Among 15 crystals of space group Cm, you look for a minimum direct gap of 0.80 eV, with a tolerance of 0.09 eV. The calculations run one by one in GPAW with PBE. The crystal structures were relaxed with PBEsol before these calculations. You start from the known mean atomic masses of the candidates, listed below.

```
candidate,mean atomic mass (u)
Rb2IBrO6,47
HfIn2SiO7,50
Ga3InO6,42
ScGaInN3,45
LuY3Si6N8O6,34
MgZnSe2,62
Ta3NbO10,57
YSc2Al3N6,29
Ge3PbTe4,117
ZnCd3Se4,90
Si5Ge7,54
Y3Sc2InN6,46
Mg2ZnHgS4,55
MgZnCd3Te5,106
Zn3Cd4Te6Se,106
```

Earlier results for crystals of space group Cm show that a higher mean atomic mass mostly goes with a smaller minimum direct gap. We use this to choose the next candidate. First you compute MgZnSe2 and get 1.88 eV. The result lies above the target. You move to a higher mean atomic mass and pick ZnCd3Se4 (90 u), which yields 0.73 eV. The value is close enough to 0.80 eV, so this crystal is the answer.